Among 9 crystals of the CsCl type, we looked for a lattice parameter a of 3.233 Å to within 0.020 Å, calculating one candidate at a time with CHGNet 0.3.0 in the chgnet package.

The mean atomic mass was already known for every candidate and is listed below.

| candidate | mean atomic mass (u) |
|---|---|
| CoSi | 43.51 |
| ScGa | 57.34 |
| HfCo | 118.71 |
| LiPb | 107.07 |
| HfPb | 192.84 |
| CoPd | 82.68 |
| ZrCo | 75.08 |
| ZrCu | 77.39 |
| TiCo | 53.40 |

For crystals of the CsCl type, earlier results indicated that the lattice parameter a is mostly larger where the mean atomic mass is higher. The choice was guided by this. For CoPd, the first candidate, the result was 2.984 Å. The value was below the target. We moved to a higher mean atomic mass and took HfCo (118.71 u), which gave 3.161 Å. The result fell short of the target, so we went to HfPb, whose mean atomic mass of 192.84 u is higher. It gave 3.611 Å. No crystal was found. The rule used for the search, together with the results up to that point, placed the required mean atomic mass between 118.71 u and 192.84 u. None of the remaining candidates had a value there. Of the crystals computed, HfCo came closest, with 3.161 Å.